# Determination of the pressure at which Si7C (P3m1) reaches a specified mean nearest-neighbour distance

The aim is to determine the pressure for which Si7C (P3m1) attains a mean nearest-neighbour distance of 2.1383 Å, within a tolerance of 0.0020 Å. The calculations are carried out in SIESTA with LDA. Calculations are available only at the following settings: 0, 1.5, 3 and 6 GPa.

The initial setting is 0 GPa, and the corresponding result is 2.1733 Å. So far the result is too high. It is known that pressure usually brings the atoms closer together. The search therefore moves to 3 GPa, which yields 2.1555 Å.

From the last two runs, a linear estimate puts the target at about 5.9 GPa. Of the settings available, 6 GPa lies closest, and there the result is 2.1397 Å. This lies within the tolerance around the target of 2.1383 Å, and the search ends after three runs.

For reference, all runs are summarised below in chronological order.

| pressure (GPa) | mean nearest-neighbour distance (Å) |
|---|---|
| 0 | 2.1733 |
| 3 | 2.1555 |
| 6 | 2.1397 |